We search for the shear strain between [001] and [010] that brings the minimum direct gap of BaCaZr2O6 (Imm2) to 5.61 eV, within 0.01 eV, using HSE06@PBE calculations in GPAW 26.7.0. The calculations use structures relaxed with PBEsol. The available settings are limited to 0, +1.5, +3 and +4.5 %.

Starting at 0 %, the result is 5.64 eV. With the value of the first run too high at the extreme setting, the search can proceed in one direction only. It continues with +3 %, giving 5.60 eV. This is within tolerance of the target, 5.61 eV, and the search ends after two runs. Exactly 5.61 eV corresponds, by interpolation, to about +2.25 %.